Searching crystals that contain indium for a wanted maximum zone-centre phonon frequency without LO shift

Our question: which of 12 crystals that contain indium has a maximum zone-centre phonon frequency without LO shift of 342.5 cm⁻¹, within 20.0 cm⁻¹? We calculate the maximum zone-centre phonon frequency without LO shift for one candidate at a time, with PET-OMat-S in UPET. The table below lists the mean nearest-neighbour distance for each candidate. These values come from earlier calculations.

| candidate | structure | mean nearest-neighbour distance (Å) |
|---|---|---|
| Al2InSbP2 | I-4m2 | 2.495 |
| InNiAu | P6_3/mmc | 2.707 |
| TiInFeCo | F-43m | 2.626 |
| InCo2CuO4 | C2/m | 1.960 |
| K2InAuI6 | P4/mmm | 3.143 |
| AlGa2InSb4 | Amm2 | 2.716 |
| Sc3In2N5 | C2/m | 2.259 |
| Sc4InN5 | R-3m | 2.268 |
| InB2Sb3 | Imm2 | 2.400 |
| GaIn5Pt3 | I-4m2 | 2.758 |
| LiIn2AgS4 | I-4 | 2.487 |
| In2B5Sb5P2 | Cm | 2.224 |

Here a rule from crystals that contain indium helps. As the mean nearest-neighbour distance goes up, the maximum zone-centre phonon frequency without LO shift mostly goes down in these crystals. We choose accordingly.

Candidate one is InB2Sb3, with a result of 528.7 cm⁻¹. Above the target, so the next candidate should have a larger mean nearest-neighbour distance. AlGa2InSb4, at 2.716 Å, gives 296.8 cm⁻¹. A linear estimate gives a mean nearest-neighbour distance of about 2.654 Å. We choose TiInFeCo, whose mean nearest-neighbour distance of 2.626 Å is the closest remaining. The calculation gives 236.0 cm⁻¹. This is a setback. TiInFeCo took us away from the target, against the rule of thumb. The mean nearest-neighbour distance alone does not decide the result. We go on. To bring the value up, the next candidate has a smaller mean nearest-neighbour distance: LiIn2AgS4 (2.487 Å). The result is 336.0 cm⁻¹. This crystal is the one we were looking for.